## Search over biaxial strain in the (001) plane for a target minimum direct gap of SiSn3C4 (P-43m)

The aim was to find the biaxial strain in the (001) plane at which the minimum direct gap of SiSn3C4 (P-43m) reached 1.687 eV, within 0.005 eV. This was determined by calculations with PBE in GPAW 26.7.0. No settings other than -0.75, 0, +0.75 and +1.5 % could be used for the runs.

Starting at 0 %, the calculation gave a value of 1.675 eV.

Being too low, the result called for a second run, since one run alone did not indicate the direction. At −0.75 %, the value was 1.687 eV.

This value satisfied the tolerance set for the target, and the search finished after two runs in total.